**Which of the crystals of space group Cm has the bulk modulus we want?**

Among 16 crystals of space group Cm, which one has a bulk modulus of 41.4 GPa, within 5.0 GPa? I find out with MACE-MPA-0+D3(BJ) calculations in MACE 0.3.16, one crystal at a time. Here is the formation energy of each candidate, as known from previous calculations.

| candidate | formation energy (eV/atom) |
|---|---|
| Sn3Se2S4 | -0.50 |
| Sn3Se4S2 | -0.45 |
| BiSb3Te4Se2 | -0.24 |
| W2MoSe3S3 | -0.79 |
| MgZn2Be2O5 | -2.27 |
| W4MoS10 | -0.97 |
| Li4Sn2SO5 | -1.78 |
| Zr3Hf3S2N6O | -1.88 |
| Ga3In3TeSe5 | -0.50 |
| Zn4TeSe3 | -0.60 |
| Sc2SiGeO7 | -3.08 |
| Bi5SbTe8S | -0.25 |
| HfPtSnS6 | -0.86 |
| Bi3SbTe5Se | -0.24 |
| W2TeSe2S | -0.53 |
| Sb4AsTe4Br | -0.17 |

For crystals of space group Cm, a higher formation energy has mostly gone with a lower bulk modulus in earlier results, and this guides my choice.

My first calculation is for BiSb3Te4Se2, which gives 33.8 GPa. This is too low, so I take a crystal with a lower formation energy next: Sn3Se4S2, whose formation energy is -0.45 eV/atom. It gives 29.8 GPa. With Sn3Se4S2 I am further from the target than before, against the rule of thumb. Formation energy is not all that matters here, and I keep searching. I need a higher value, so I go to a crystal with a lower formation energy. For Zn4TeSe3, with -0.60 eV/atom, I get 59.6 GPa. Too high. The next candidate should have a higher formation energy, so I pick Sn3Se2S4 (-0.50 eV/atom), which gives 36.9 GPa. So this crystal is the one I wanted, and I stop here.